# Crystals of four elements: search by maximum zone-centre phonon frequency without LO shift

Among 10 crystals of four elements, we look for a maximum zone-centre phonon frequency without LO shift of 166.7 cm⁻¹, within 10.0 cm⁻¹. One candidate at a time, PET-OMAD-S calculations in UPET give the maximum zone-centre phonon frequency without LO shift.

Previous calculations supply the volume per atom for all candidates. We list them here.

| candidate | structure | volume per atom (Å³) |
|---|---|---|
| AlWAsC | P3m1 | 16.057 |
| Al4SbP2N | Pmm2 | 18.750 |
| Ta4V6SiGe | P-3m1 | 14.422 |
| CaLaAg4Ge4 | C2/m | 20.009 |
| SrCaSbI | Pmmm | 34.523 |
| NbMo3SiC3 | Immm | 11.760 |
| Hf2Ta2CN3 | P-6m2 | 11.221 |
| MgZrGaRu | F-43m | 16.550 |
| Li3In2CoO6 | C2/m | 9.968 |
| Hf3TiAlSi3 | Pm | 16.720 |

Earlier results for crystals of four elements suggest a rule of thumb. If the volume per atom is larger, the maximum zone-centre phonon frequency without LO shift is mostly lower, and this steers the search.

We begin with Hf2Ta2CN3 and obtain a maximum zone-centre phonon frequency without LO shift of 602.8 cm⁻¹.

Since the value is too high, we try SrCaSbI, which has a larger volume per atom (34.523 Å³). It gives 164.3 cm⁻¹.

So this crystal is the one we look for, found after two runs.